**Exercise: the biaxial strain in the (001) plane that gives WMoO6 (P4mm) a chosen density**

At what biaxial strain in the (001) plane is the density of WMoO6 (P4mm) equal to 5.50 g/cm³, within 0.01 g/cm³? We answer with r2SCAN runs in VASP. The available settings are limited to 0, +0.75, +1.5 and +2.25 %.

Run 1, at 0 %, gives 5.54 g/cm³. Because stretching a crystal usually lowers its density, a result that is too high calls for +0.75 % next. It gives 5.50 g/cm³. This is within the tolerance, and the search stops here, after two runs.